# Finding the biaxial strain in the (111) plane at which TaMo (CsCl type) reaches a chosen density

The aim here is to find the biaxial strain in the (111) plane at which the density of TaMo (CsCl type) reaches 13.950 g/cm³, within 0.010 g/cm³. This is done with calculations using vdW-DF-cx in SIESTA 5.4.2. It should be kept in mind that runs are possible only at 0, +0.5, +1 and +1.5 %.

Starting at 0 %, the calculated value is 13.975 g/cm³. The current result is too high. From physics it is known that stretching a crystal usually lowers its density. Following this, the next run used +1 % and gave 13.848 g/cm³. The target lies between the results at 0 % and +1 %, so the next run is at +0.5 %, between the two. It gives 13.914 g/cm³. The target of 13.950 g/cm³ lies between the results for 0 % and +0.5 %, which are neighbouring settings, but neither result is within the tolerance. The closest is 0 %, with 13.975 g/cm³. A straight line between the two results reaches the target at about +0.20 %.